We look for a Debye temperature of 354 K, within 10 K, among 17 crystals that contain nickel, calculating one candidate at a time with PBEsol in VASP 6.6.1. For guidance we use the mean atomic mass, which is known for all candidates:

| candidate | mean atomic mass (u) |
|---|---|
| NiIr3 (P4/mmm) | 158.84 |
| InNiAu2 (P4/mmm) | 141.86 |
| ZrNiRuSi2 (I-4m2) | 61.43 |
| Al3Ni5 (Cmmm) | 46.80 |
| AlNi (P4/mmm) | 42.84 |
| Co3Ni (P4/mmm) | 58.87 |
| Ni3Pb2Se2 (R-3m) | 106.92 |
| Ti3Ni2Mo (P4/mmm) | 59.49 |
| In2Ni3Sb (P6/mmm) | 87.91 |
| Mn2NiPt (P4/mmm) | 90.91 |
| In2Ni2Au (P3m1) | 108.80 |
| CaNi2P2 (I4/mmm) | 43.88 |
| ZnNi3C (Pm-3m) | 50.69 |
| ZrNi (Cmcm) | 74.96 |
| CoNiRu (P3m1) | 72.90 |
| SrNi2O6 (P-31m) | 33.44 |
| Fe2CoNi (Pmmm) | 57.33 |

Earlier results show a rule for crystals that contain nickel: if the mean atomic mass is higher, the Debye temperature is mostly lower. The choice follows this rule. Candidate one is AlNi, and its Debye temperature is 529 K. The result is above the target, so we move to a higher mean atomic mass. The crystal Mn2NiPt, at 90.91 u, gives 354 K. This crystal meets the target within the tolerance, and the search ends after two runs.